Which of 10 films that contain gallium has a band gap of 1.05 eV, within 0.08 eV? We calculate the band gap for one candidate at a time, with PBE in VASP.

Earlier calculations give the mean nearest-neighbour distance of each candidate. The table below lists them.

| candidate | crystal structure | film | mean nearest-neighbour distance (Å) |
|---|---|---|---|
| AlGa5N6(10-10) | P31m | 4.8 Å | 1.8758 |
| Al3Ga2As3P2(100) | Imm2 | 4.0 Å | 2.3516 |
| Ga2SbP(11-20) | R-3m | 7.4 Å | 2.5687 |
| LaAlGa(100) | – | 13 Å, Al at the surface | 2.8469 |
| Al3GaPN3(11-20) | P3m1 | 8.2 Å | 1.9283 |
| AlGa2AsP2(11-20) | P3m1 | 7.9 Å | 2.3738 |
| Ga2In3As3P2(11-20) | R3m | 8.4 Å | 2.4901 |
| Al3Ga2As5(100) | – | 8 Å, As at the surface | 2.4619 |
| AlGaSbAs(010) | Cm | 10.5 Å | 2.5228 |
| Al2Ga3As3P2(100) | Imm2 | 4.0 Å | 2.3526 |

Earlier results hold a useful hint for films that contain gallium. Those with a larger mean nearest-neighbour distance tend to have a smaller band gap. So the mean nearest-neighbour distance guides the search.

The first candidate is AlGa2AsP2(11-20). Its band gap comes out as 1.24 eV.

Too high. We need a larger mean nearest-neighbour distance, so we take Al3Ga2As5(100) (2.4619 Å). It gives 1.17 eV.

Linear estimate puts the mean nearest-neighbour distance at about 2.6129 Å, so Ga2SbP(11-20) (2.5687 Å) is next. It gives 0.00 eV.

A linear estimate through the two most recent results gives a mean nearest-neighbour distance of about 2.4729 Å. Of the candidates still available, Ga2In3As3P2(11-20) lies nearest at 2.4901 Å, and its result is 1.09 eV.

This crystal meets the target of 1.05 eV. The search ends after four runs.